# Search over strain along [010] under uniaxial stress for a target density in PtRhO4 (Cmmm)

Using VASP 6.6.1 with PBEsol, we look for the strain along [010] under uniaxial stress at which the density of PtRhO4 (Cmmm) comes to 9.552 g/cm³, to within 0.009 g/cm³. Runs are possible only at -1.5, -0.75, 0, +0.75 and +1.5 %.

With -1.5 % as the starting point, the value is 9.601 g/cm³. So far the result is too high. Because stretching a crystal usually lowers its density, the search turns to 0 %. The run there gives 9.507 g/cm³.

A straight line through the last two runs reaches the target at about -0.72 %. The nearest available setting, -0.75 %, gives 9.555 g/cm³. The target of 9.552 g/cm³ is met within the tolerance, and the search is complete after three runs.